**What share of Si replaced by Al gives PtSi (Pnma) the lattice parameter c we want?**

We want the share of Si replaced by Al at which PtSi (Pnma) has a lattice parameter c of 5.974 Å, to within 0.005 Å, and we find it with PET-MAD-S 1.6 calculations in UPET. The choice is limited to the settings that can actually be calculated, namely 0, 6.25, 12.5 and 25 %.

To begin with, a run at 12.5 % gives 6.003 Å. The value is above the target, and it is not yet clear which way the setting should change. At 6.25 % the result is 5.976 Å. That is close enough, and the search ends.